## Picking a crystal with a given maximum zone-centre phonon frequency without LO shift from crystals of space group Imm2

Using PET-OMat-S in UPET, we calculate the maximum zone-centre phonon frequency without LO shift of 14 crystals of space group Imm2 one by one until one comes within 20 cm⁻¹ of 453 cm⁻¹.

The table below lists the mean nearest-neighbour distance for each candidate, as found in earlier calculations.

| candidate | mean nearest-neighbour distance (Å) |
|---|---|
| MgCd2Se2S | 2.5585 |
| Zn4CdTe4Se | 2.6226 |
| In2AuSb3 | 2.7531 |
| AlIn2SbN2 | 2.1863 |
| InB2Sb2As | 2.2620 |
| Al2NiCu | 2.5041 |
| Hf2MoCN2 | 2.2022 |
| GaSb2AsP2 | 2.5758 |
| GeSn2Pb7 | 2.9362 |
| Ga2BSb2As | 2.3598 |
| Al3Sb2As | 2.5603 |
| TiTaN2 | 2.1917 |
| VNiCu | 2.5109 |
| VMoN2 | 2.1233 |

Among crystals of space group Imm2, a larger mean nearest-neighbour distance has mostly gone together with a lower maximum zone-centre phonon frequency without LO shift in earlier results, which helps guide the choice here. We start with GeSn2Pb7, which gives 174 cm⁻¹. Too low, so the next candidate should have a smaller mean nearest-neighbour distance. We take Al3Sb2As (2.5603 Å) and get 334 cm⁻¹. A linear estimate based on the last two results lands at a mean nearest-neighbour distance of about 2.2807 Å. The nearest remaining candidate, InB2Sb2As (2.2620 Å), gives 569 cm⁻¹. From the last two results, a straight line suggests a mean nearest-neighbour distance of about 2.4092 Å. Among the remaining crystals, Ga2BSb2As with 2.3598 Å is closest. It gives 521 cm⁻¹. A straight line through the last two results puts the target at a mean nearest-neighbour distance of about 2.4983 Å. Of the candidates left, Al2NiCu comes nearest (2.5041 Å), and it gives 379 cm⁻¹. After five runs, the search ends without a hit. The results and the search rule point to a mean nearest-neighbour distance between 2.3598 Å and 2.5041 Å for the crystal we are after, and no candidate left on the list sits there. Closest result: Ga2BSb2As, with 521 cm⁻¹.